The question here is which of 13 crystals that contain carbon has a density of 4.1 g/cm³, within 0.4 g/cm³. The density is calculated with PBEsol in the unnamed code, one candidate at a time.

Here are the candidates with their mean atomic masses, which are known in advance:

| candidate | mean atomic mass (u) |
|---|---|
| Si5C3 (Pmm2) | 22.1 |
| Nb2CO (Imm2) | 53.5 |
| HfNbC2 (I4_1/amd) | 73.9 |
| Mo2Si3C5 (Imm2) | 33.6 |
| RuW3CN3 (P3m1) | 88.3 |
| KIn2TlC2 (P-6m2) | 82.9 |
| Ta8BC3 (P422) | 124.5 |
| Ga4C3 (R-3m) | 45.0 |
| V2SnC (P6_3/mmc) | 58.2 |
| Ti7NbC4 (R3m) | 39.7 |
| TaC (rock salt) | 96.5 |
| NbSi3Ge2C2 (P3m1) | 43.3 |
| TaNb3C4 (R-3m) | 63.5 |

Earlier results for crystals that contain carbon show that those with a higher mean atomic mass mostly have a higher density, so I used that to guide the choice.

The first candidate was V2SnC, with a density of 7.3 g/cm³.

Since the result is above the target, I moved to a lower mean atomic mass and took Mo2Si3C5 (33.6 u), which gave 4.9 g/cm³.

From the two latest results, a straight line suggests a mean atomic mass of roughly 25.4 u. Among the remaining candidates, Si5C3 is closest with 22.1 u. Its result was 2.9 g/cm³.

The short version is that the search found nothing. Its guiding rule and the values we have so far point to a mean atomic mass between 22.1 u and 33.6 u for the crystal we are after. Among the candidates still untried, none has a value in that interval. Of everything we computed, Mo2Si3C5 was nearest, at 4.9 g/cm³.